A Fermi velocity of 3.39 ×10⁵ m/s, within 0.20 ×10⁵ m/s, is sought among 13 crystals of four elements, calculating the candidates one by one with optB88-vdW in CP2K. The geometries come from an earlier relaxation with PBEsol.

The mean atomic mass of each candidate is already known and is listed below.

| candidate | structure | mean atomic mass (u) |
|---|---|---|
| SrHfBiSb | R3m | 149.2 |
| GaInTeSe | P4mm | 97.8 |
| HfMoSiN | R3m | 79.1 |
| GaAgTeSe | Cm | 96.0 |
| ZrHfSiN | R3m | 78.0 |
| GaAuTeSe | P4/mmm | 118.3 |
| HfTiSiN | R3m | 67.1 |
| YZrHCl | R3m | 54.1 |
| GaAgTeSe | P4mm | 96.0 |
| TaNbCN | R3m | 75.0 |
| HfVSiN | R3m | 67.9 |
| GaTlTeSe | P4mm | 120.2 |
| TaNbAsP | Imm2 | 94.9 |

Among crystals of four elements, a higher mean atomic mass has mostly come with a higher Fermi velocity in earlier results, which guides the selection.

First, GaTlTeSe is calculated, giving 6.37 ×10⁵ m/s. Since the result lies above the target, the next candidate should have a lower mean atomic mass. The choice is HfMoSiN (79.1 u), giving 3.08 ×10⁵ m/s. This result is too low, so a crystal with a higher mean atomic mass is taken next: TaNbAsP, with a mean atomic mass of 94.9 u. It gives 3.27 ×10⁵ m/s. This is the crystal in question, and no further candidates need be examined.